At which thickness of a film with (110) faces does the electron affinity of NaCl (rock salt) reach 1.98 eV, within 0.01 eV? We answer this with PBE calculations in GPAW. The choice is restricted to the settings 6, 10.1, 14.1 and 18.1 Å, since runs are possible at these values only.

We start at 6 Å, which gives 2.07 eV. With the first run already at an end of the range and its value too high, there was just one direction left to go. Moving that way to 14.1 Å gave 1.95 eV. With the target bracketed by 6 Å and 14.1 Å, a run at 10.1 Å is the natural next step, and it gives 1.98 eV. Since this lies within the tolerance, no further runs are needed.

Here are all of the runs from this part, in the order in which they were made.

```json
[
  {"thickness (Å)": 6, "electron affinity (eV)": 2.07},
  {"thickness (Å)": 14.1, "electron affinity (eV)": 1.95},
  {"thickness (Å)": 10.1, "electron affinity (eV)": 1.98}
]
```